## Screening crystals of space group I-4m2 by minimum direct gap

Target: a minimum direct gap of 2.884 eV, within 0.100 eV. Candidates: 13 crystals of space group I-4m2. Method: PBEsol in FLEUR, one candidate per run. All calculations use structures previously relaxed with PBE. For guidance, the mean atomic mass of each candidate is given here.

| candidate | mean atomic mass (u) |
|---|---|
| Sc2GeSe4 | 68.3 |
| MgCd2S3 | 57.6 |
| Li2TiPbO4 | 41.6 |
| Al5Sb3As2 | 65.0 |
| Cd2PbSe2S | 103.7 |
| HfTiO4 | 48.4 |
| ZrGeO4 | 38.0 |
| Zn4CdS5 | 53.4 |
| Cd5Te2S3 | 91.3 |
| MgCd2Se3 | 81.0 |
| MgCd2Te3 | 105.3 |
| Pb5Te2S3 | 138.7 |
| AlIn2As2P | 72.9 |

Within crystals of space group I-4m2, earlier results indicate that the minimum direct gap is mostly smaller where the mean atomic mass is higher. This guides which candidate comes next.

1. The first run, on Cd5Te2S3, yields 0.319 eV.
2. Since the result lies below the target, Li2TiPbO4 comes next, with a lower mean atomic mass of 41.6 u. Its value is 1.355 eV.
3. A lower mean atomic mass should raise the result, so ZrGeO4 (38.0 u) follows and gives 3.099 eV.

The search closes here. From the results and the rule used to pick candidates, the wanted mean atomic mass lies between 38.0 u and 41.6 u, and none of the untried crystals has a value in that range. Closest so far: ZrGeO4, with 3.099 eV.